We want the number of layers at which the band gap of In2SeS (R3m) reaches 1.009 eV, within 0.050 eV, and we find it with LDA (VWN) calculations in FLEUR. We don't relax the structures in these runs. That step uses PBE+D3(BJ), a different method, and happens first. We can only run calculations at 1, 2, 3 and 4 layers, so those are the settings we have to work with.

The first run, at 1 layer, gives 1.546 eV. Starting at an end of the range, we get a value that is too high. That leaves one direction to search in. 3 layers comes next and gives 0.708 eV. Since 1 layer and 3 layers bracket the target, we go to 2 layers, between the two, and get 0.975 eV. This one lands close enough to 1.009 eV, inside the tolerance, and the search ends.